# Setting the share of Sc replaced by In to reach a chosen lattice parameter c in CuScO2 (R-3m)

The aim is to find the share of Sc replaced by In that gives CuScO2 (R-3m) a lattice parameter c of 6.078 Å, to within 0.006 Å. We run calculations with PBEsol in VASP to find it. The runs are limited to 0, 33.3, 66.7 and 100 %.

At 66.7 %, the first run gives 6.037 Å. This is below the target. We cannot yet tell which way to move. A second run at 0 % gives 5.957 Å.

The result moved away from the target. We turn around and run at 100 %. It gives 6.077 Å. This result is within the tolerance. The search took three runs in total.